# Matching a target volume per atom among crystals of two elements

This search looked for a crystal among 11 crystals of two elements whose volume per atom came to 14.292 Å³ within 2.000 Å³, calculating each candidate in turn with PBE in the unnamed plane-wave code.

For all candidates, the mean atomic mass had been known in advance:

| candidate | structure | mean atomic mass (u) |
|---|---|---|
| TlSi2 | fluorite | 87 |
| CuP | WC type | 47 |
| Cd2S | Pn-3m | 86 |
| CdS | Pmmm | 72 |
| Rb3Ag | Cu3Au type | 91 |
| ZnO | rock salt | 41 |
| BN | P6_3mc | 12 |
| HfH8 | F-43m | 21 |
| Cs2Ge3 | Pm-3m | 97 |
| EuMn | CsCl type | 103 |
| BaS | NiAs type | 85 |

Earlier results for crystals of two elements had shown that those with a higher mean atomic mass mostly had a larger volume per atom. This guided the choice of candidates.

First, EuMn was calculated, giving 26.569 Å³.

This was too high, so a crystal with a lower mean atomic mass came next: Cd2S, with 86 u. It gave 34.802 Å³.

Contrary to the rule of thumb, Cd2S gave a result further from the target. The mean atomic mass evidently did not decide everything, and the search continued. A result that high called for a lower mean atomic mass. The next candidate, CuP, with a mean atomic mass of 47 u, gave 14.963 Å³.

With this result, the crystal that had been sought was found after three runs.